We searched for the share of Al replaced by Ga that brought the band gap of AlN (zinc blende) to 2.524 eV, within 0.100 eV, using G0W0@PBE calculations performed with VASP 6.6.1. Prior to these calculations, the structures were relaxed with PBE. The grid of settings comprised 0, 25, 50, 75 and 100 % only.

Starting at 75 %, we obtained 3.352 eV. The value was too high. To establish which way to proceed, a second run was carried out at 50 %, with the result 4.095 eV. The last step had moved in the wrong direction, so the next run was made on the other side, at 100 %. It gave 2.538 eV. The result met the target of 2.524 eV within the tolerance, so no further runs were made.